The question here is at which biaxial strain in the (0001) plane the in-plane stress of ZnCd5S6 (P3m1) reaches -0.525 GPa, within 0.100 GPa. I answer it with calculations using PBEsol in the unnamed plane-wave code. For reference, the settings that can be run are -1, -0.5, +0.5 and +1 %. Values in between cannot be computed directly.

The run at -1 % comes out at -0.994 GPa. So far the result is too low. It is known that more stretching needs more tensile stress. That points to -0.5 % as the next setting, and it gives -0.493 GPa. With this result inside the tolerance, the search is complete after two runs. Interpolated between the runs, -0.525 GPa exactly corresponds to roughly -0.532 %.